## Reaching a target band gap in Al2GaAs3 (Imm2) by varying the pressure

The question addressed by these HSE06@PBE calculations in GPAW 26.7.0 is at which pressure the band gap of Al2GaAs3 (Imm2) equals 2.000 eV, within a tolerance of 0.006 eV. All crystals were first relaxed with PBEsol, and the calculations were then performed on the relaxed structures. Only the settings 0, 1.5, 3, 4.5 and 6 GPa were available for the runs.

A first calculation at 0 GPa returns 2.063 eV. The opening run sat at one end of the available settings, and the value it produced was too high. The remaining candidates all lie on one side, so 3 GPa comes next. Its result is 2.003 eV. Since this falls within the tolerance, the search is finished.